The search covers 10 crystals of space group P6/mmm that contain platinum, with the goal of a density of states near the Fermi level of 0.234 states/eV per atom within 0.020 states/eV per atom. One candidate at a time is calculated with PBEsol, run in GPAW. The volume per atom of each candidate is already known from earlier calculations and is listed in the table below.

```
candidate  volume per atom (Å³)
Li2Pt                      13.5
CaPt5                      17.8
AgPt3B                     14.3
SrPt5                      18.3
ScPt5                      17.3
NaPt3B                     14.6
PtGe2                      16.6
LaPt5                      18.3
LaPt3B                     16.4
LiPt3B                     14.1
```

The search is guided by a trend seen in earlier results for crystals of space group P6/mmm that contain platinum, where a larger volume per atom mostly comes with a higher density of states near the Fermi level.

1. For LiPt3B, the first candidate, the result is 0.302 states/eV per atom.
2. Since the last result is too high, Li2Pt is chosen next for its smaller volume per atom of 13.5 Å³. The calculation gives 0.236 states/eV per atom.

This crystal meets the requirement, and the search is complete after two runs.